## Matching a target elastic constant C11 within crystals of four elements

To find an elastic constant C11 of 269.47 GPa within 9.00 GPa among 11 crystals of four elements, candidates are calculated one at a time with MACE-MPA-0+D3(BJ) in MACE.

Earlier calculations give the following values of volume per atom for the candidates.

| candidate | structure | volume per atom (Å³) |
|---|---|---|
| TiPbTeO2 | P4/mmm | 18.0 |
| CsCdP3O6 | R3 | 17.6 |
| Ga2In2Sb3As | R3m | 30.2 |
| HfZn2GeO6 | R3 | 10.9 |
| Al2HgSiO6 | P-3m1 | 11.0 |
| MgZnCd2Te4 | P3m1 | 33.0 |
| CaTi3Pb2O9 | P4mm | 12.4 |
| GaInCdSe4 | I-4 | 27.0 |
| Y2AlGaO6 | R-3 | 10.7 |
| RbKSn2O3 | R-3m | 23.1 |
| Mg3ZnGe2O8 | P-3m1 | 11.1 |

Earlier results for crystals of four elements show that those with a larger volume per atom mostly have a lower elastic constant C11, which guides the choice.

First, GaInCdSe4 is calculated, giving 51.52 GPa.

A smaller volume per atom should raise the result, so Y2AlGaO6 (10.7 Å³) is calculated next, giving 271.77 GPa.

This crystal matches the target of 269.47 GPa within tolerance and is the one sought, found after two runs.